# Looking for the right bulk modulus among crystals that contain indium

Which of 11 crystals that contain indium has a bulk modulus of 30.8 GPa, within 6.0 GPa? To find out, we calculate the bulk modulus with PET-OMat-S+D3(BJ) in UPET 0.3.1, one candidate at a time. Previous calculations provide a starting point: the mean nearest-neighbour distance of each candidate, shown here.

```
candidate           mean nearest-neighbour distance (Å)
InSe (P6_3mc)                                    2.6630
AlGa2In3Se4S2 (Cm)                               2.4778
NaIn2AgSe4 (I-4)                                 2.6334
Y3Sc2InN6 (P2/m)                                 2.3220
In4Sb3P (P-43m)                                  2.6912
AlGa4InN6 (R3)                                   1.9429
ScInB2S6 (R-3)                                   1.9644
Al2Ga3InN6 (Cm)                                  1.9273
YInTe2Cl2 (Pc)                                   2.6757
Al2GaInN4 (P4/mmm)                               2.0417
GaIn5P6 (P3m1)                                   2.4995
```

Previous results give us a rule of thumb for crystals that contain indium. When their mean nearest-neighbour distance is larger, their bulk modulus is mostly lower, and this guides the choice. First up is AlGa4InN6, and its bulk modulus is 168.5 GPa. The result is above the target, so we turn to a crystal with a larger mean nearest-neighbour distance, namely NaIn2AgSe4 (2.6334 Å), which gives 38.9 GPa. On a straight line through the last two results, the target falls at a mean nearest-neighbour distance of about 2.6766 Å. So we try YInTe2Cl2, the closest one left at 2.6757 Å, and get 15.3 GPa. That is too low, so the next pick has a smaller mean nearest-neighbour distance: InSe, at 2.6630 Å. It gives 27.9 GPa. This crystal fits the target of 30.8 GPa, and the search ends here.